# Finding the share of Si replaced by Nb at which SiC (wurtzite) attains a target mean nearest-neighbour distance

At what share of Si replaced by Nb does the mean nearest-neighbour distance of SiC (wurtzite) come to 1.94 Å, within 0.01 Å? Calculations with PBE in VASP 6.6.1 provide the answer. Only a fixed set of settings could be run, namely 0, 33.3, 50, 83.3 and 100 %.

At 83.3 %, the first calculation yielded 2.04 Å.

The result lay above the target, and with only one run the direction was unclear. A run at 50 % gave 1.94 Å. The result meets the target of 1.94 Å within the tolerance, which ended the search after two runs.